We seek the biaxial strain in the (110) plane that brings the maximum zone-centre phonon frequency without LO shift of BaZrO3 (cubic perovskite) to 459 cm⁻¹. The tolerance is 1 cm⁻¹. Calculations use PBE in Quantum ESPRESSO. Calculations are available only at 0, +0.8, +1.6 and +2.4 %.

The search begins at +1.6 %, with a result of 462 cm⁻¹. The result is too high. To find the direction, we run at +0.8 % and obtain 465 cm⁻¹. The last two runs suggest, by a straight line, about +2.40 %. The closest setting we can use is +2.4 %. It yields 459 cm⁻¹. The result lies within the tolerance. The search ends after three runs.

The table below lists all runs in the order in which they were made.

| strain (%) | max. phonon at Γ, no LO shift (cm⁻¹) |
|---|---|
| 1.6 | 462 |
| 0.8 | 465 |
| 2.4 | 459 |